The task is to find the biaxial strain in the (0001) plane that brings the density of ZrTiN2 (R-3m) to 6.564 g/cm³, within 0.010 g/cm³, with PBE calculations in VASP. Calculations are available only at -3.6, -2.4, -1.2 and 0 %.

Starting at 0 %, the result is 6.372 g/cm³. It is known that stretching a crystal usually lowers its density. As the current value is too low, the next run uses −2.4 % and gives 6.560 g/cm³. The search thus ends after two runs, the target of 6.564 g/cm³ being met within the tolerance.